### Crystals that contain iodine: selection by elastic constant C11

This report covers a search among 10 crystals that contain iodine for an elastic constant C11 of 41.81 GPa within 1.00 GPa. Each candidate is calculated separately with PBEsol in VASP. Table of mean nearest-neighbour distances for all candidates, taken from earlier calculations:

```
candidate   structure  mean nearest-neighbour distance (Å)
Li4PbSe2I2     P4/mmm                                2.660
NaIO4          I4_1/a                                1.914
RbI         rock salt                                3.650
LaI3           P6_3/m                                3.273
Cs2IF          P4/mbm                                3.109
CaLi4Se2I2     P4/mmm                                2.637
Ag2HgI4         P-42m                                2.792
Ag2ICl           P3m1                                2.616
K3IO            Pm-3m                                2.852
CsI         CsCl type                                3.908
```

Among crystals that contain iodine, a larger mean nearest-neighbour distance has mostly gone with a lower elastic constant C11 in earlier results, and the search uses this to choose the next candidate.

The search begins with Cs2IF, for which the result is 19.44 GPa. Since the result is below target, NaIO4 is chosen for its smaller mean nearest-neighbour distance of 1.914 Å. It gives 57.73 GPa. By a linear estimate the target corresponds to a mean nearest-neighbour distance of about 2.411 Å. The nearest remaining candidate, Ag2ICl (2.616 Å), gives 41.80 GPa. This is the crystal that was looked for, and the search ends.